Searching over share of Ta replaced by Mo for a target volume per atom in TaC (rock salt)

The aim here is to find the share of Ta replaced by Mo that gives TaC (rock salt) a volume per atom of 10.53 Å³, within 0.04 Å³. I ran the calculations with MS-B86bl in VASP 6.6.1. The available settings are 0, 25, 50, 75 and 100 %. No runs are possible between or beyond these values.

My first run was at 25 %. It gave 10.90 Å³.
The result lies above the target, but one run says nothing about the direction, so I added a run at 50 %. That gave 10.72 Å³.
A linear estimate from the last two runs points to about 76 %. I used 75 %, the closest available setting, and it gave 10.53 Å³.
Since this lies within the tolerance, no further runs were needed. The search took three runs in total.

The table below lists every run described above, in the order in which I made them.

| share replaced (%) | volume per atom (Å³) |
|---|---|
| 25 | 10.90 |
| 50 | 10.72 |
| 75 | 10.53 |